This part of the data set records a search for the strain along [1-100] under uniaxial stress that brings the volume per atom of SnSb2Te2Se2 (R3m) to 28.350 Å³, to within 0.020 Å³, using calculations with LDA in CP2K. The settings available for runs are 0, +1, +2 and +3 %, and each run uses exactly one of them.

A first calculation at +2 % returns 28.402 Å³. The result up to here was too high. Given that stretching a crystal usually gives it more volume, the appropriate next setting was +1 %, and it gave 28.305 Å³. No setting met the tolerance. +1 % and +2 % are neighbouring settings whose results lie on either side of the target of 28.350 Å³, but neither comes close enough. The closer of the two is +1 %, with 28.305 Å³, and a straight line between the two results reaches the target at about +1.5 %.